Search among crystals with the wurtzite structure for a given lattice thermal conductivity at 300 K

Among 12 crystals with the wurtzite structure, one with a lattice thermal conductivity at 300 K of 357.8 W/(m K) (within 10.0 W/(m K)) is sought. Candidates are calculated one after the other with PET-OMat-S in UPET.

Values of Debye temperature known from earlier calculations are listed below for each candidate:

\begin{tabular}{lr}
\hline
candidate & elastic Debye temperature (K) \\
\hline
InN & 381.0 \\
GaAs & 314.2 \\
ZnSe & 265.9 \\
SiC & 1145.7 \\
CdSe & 186.0 \\
MgS & 347.9 \\
ZnTe & 210.9 \\
ZnS & 359.9 \\
InAs & 232.0 \\
MgTe & 184.8 \\
ZnO & 408.6 \\
BP & 1050.2 \\
\hline
\end{tabular}

For crystals with the wurtzite structure, earlier results show that a higher Debye temperature mostly goes with a higher lattice thermal conductivity at 300 K. This was used to guide the choice.

ZnO was calculated first and gives 47.3 W/(m K). As the result is below the target, SiC was chosen next for its higher Debye temperature (1145.7 K). This gives 400.0 W/(m K). A straight line through the last two results puts the target at a Debye temperature of about 1057.5 K. Of the remaining candidates, BP comes nearest (1050.2 K), and it gives 358.3 W/(m K). The search is complete: BP gives 358.3 W/(m K), after three runs in total.